**Dependence of the minimum direct gap of LiNbO2 (P6_3/mmc) on biaxial strain in the (0001) plane**

For LiNbO2 (P6_3/mmc), we seek the biaxial strain in the (0001) plane at which the minimum direct gap comes to 2.379 eV within 0.008 eV, using G0W0@PBE calculations in VASP 6.6.1. The calculations rest on structures relaxed earlier with PBE. Calculations are available only at -1, -0.5, 0, +0.5 and +1 %, so the answer must be chosen from these settings.

In the first run, at 0 %, the value obtained is 2.415 eV. This is too high, and one run does not show which way to go, so a second run follows at -0.5 %. It gives 2.459 eV.

A linear estimate from the last two results puts the target at about +0.41 %, so the run is made at +0.5 %, the closest setting available, and gives 2.374 eV. This meets the target of 2.379 eV within the tolerance, and no further runs are needed.